For Sr2ZrTiO6 (I4/m), the biaxial strain in the (110) plane is sought at which the density equals 5.29 g/cm³ to within 0.02 g/cm³. The runs were made in LAMMPS with rigid-ion Morse. For this question, results can be obtained at -3, -1.5, 0, +1.5 and +3 % only.

A first run was made at 0 %, giving 5.20 g/cm³. The result so far is too low. Given that stretching a crystal usually lowers its density, the appropriate next setting is -3 %, and the value obtained with it is 5.38 g/cm³.

A linear estimate from the last two runs places the target near -1.5 %. The closest available setting is -1.5 %, where 5.29 g/cm³ was obtained. The tolerance is met, so the search is ended here.